This section finds, by SevenNet-0 calculations in SevenNet 0.13.0, the biaxial strain in the (10-10) plane at which the volume per atom of SrMg2CO (P3m1) comes within 0.020 Å³ of 15.706 Å³. Calculations are available only at -2.4, -1.6, -0.8 and 0 %.

The first run, at 0 %, gives 15.838 Å³.

The result is too high. The next setting, −0.8 %, was taken on the side indicated by the fact that stretching a crystal usually gives it more volume. It gave 15.704 Å³.

The deviation from the target 15.706 Å³ is within the tolerance, so the search stops here.

Exactly 15.706 Å³ corresponds, by interpolation between the runs, to about −0.788 %.